**Matching a target volume per atom within crystals of space group I-4m2**

Using r2SCAN in VASP, we calculate the volume per atom of 12 crystals of space group I-4m2 one by one until one reaches 24.057 Å³ within 0.700 Å³. For every candidate, we know the mean atomic mass in advance, as the table shows.

| candidate | mean atomic mass (u) |
|---|---|
| Ga4InAs5 | 76.83 |
| SiGe4Sn | 72.89 |
| TaSi2C3 | 45.53 |
| Hf2WSiO8 | 58.07 |
| TlAgTe2 | 141.86 |
| SnBi2Te4 | 149.58 |
| Ti3NiPt2Ge3 | 90.04 |
| Hg5TeS4 | 125.88 |
| Hf2SiGeO8 | 48.81 |
| MgScSe2I | 70.82 |
| HfSnS4 | 70.91 |
| Ga2InP3 | 57.86 |

Among crystals of space group I-4m2, a higher mean atomic mass mostly goes with a larger volume per atom, according to earlier results. The search uses this to pick the next candidate. The search starts with TaSi2C3 and yields 11.661 Å³. Too low. The next candidate, Ga4InAs5, has a higher mean atomic mass (76.83 u) and yields 23.864 Å³. With this result the search finds its crystal and stops after two runs.